# Selection by effective hole mass among crystals of space group R3m

The search concerns which of 12 crystals of space group R3m has an effective hole mass of 0.7 mₑ to within 0.1 mₑ. Candidates are evaluated one by one using PBE in CP2K. All calculations were carried out on structures previously relaxed with LDA.

Below, the candidates are given with the minimum direct gap known from earlier calculations.

| candidate | minimum direct gap (eV) |
|---|---|
| Zn3Cd2Se2S3 | 1.223 |
| TiSi3O8 | 4.433 |
| Al2Ga2In3P7 | 1.059 |
| Y3GaInN5 | 1.547 |
| Cs2In2Br3F3 | 2.841 |
| Al5SbAs3P | 0.804 |
| MgZn3CdS5 | 1.822 |
| Si4SnC5 | 2.773 |
| YSc2In2N5 | 1.095 |
| Al2Ga3As2P3 | 1.343 |
| Hf2AgIrSn2 | 1.262 |
| ScZnAlO4 | 3.420 |

Earlier results for crystals of space group R3m show that a larger minimum direct gap mostly goes with a larger effective hole mass, and this trend is used to guide the choice of candidates.

A value of 0.4 mₑ is obtained for YSc2In2N5, the first candidate. As the result is too low, MgZn3CdS5 is calculated next, its minimum direct gap of 1.822 eV being larger. It yields 0.5 mₑ. A straight line through the last two results places the target at a minimum direct gap of about 3.276 eV. Of the remaining candidates, ScZnAlO4 (3.420 eV) lies closest and gives 1.7 mₑ. Since this result is too high, a crystal with a smaller minimum direct gap is selected next: Si4SnC5, with 2.773 eV, which gives 0.6 mₑ. This crystal is therefore the one sought, and the search was ended after four runs.